### Finding the biaxial strain in its plane that gives Cr3InCl4O4 (single layer) a target mean nearest-neighbour distance

Runs with PET-OMat-S in UPET 0.3.1 are to find the biaxial strain in its plane at which the mean nearest-neighbour distance of Cr3InCl4O4 (single layer) is 2.147 Å, within 0.002 Å. Settings other than -1.5, -0.75, 0, +0.75 and +1.5 % cannot be run.

Start at 0 %, giving 2.162 Å. The value is too high. Since stretching a crystal usually moves its atoms apart, the next setting is -1.5 %, which gives 2.146 Å. That meets the target of 2.147 Å within tolerance after two runs. Search complete. Interpolated between the runs, the setting for exactly 2.147 Å is about -1.406 %.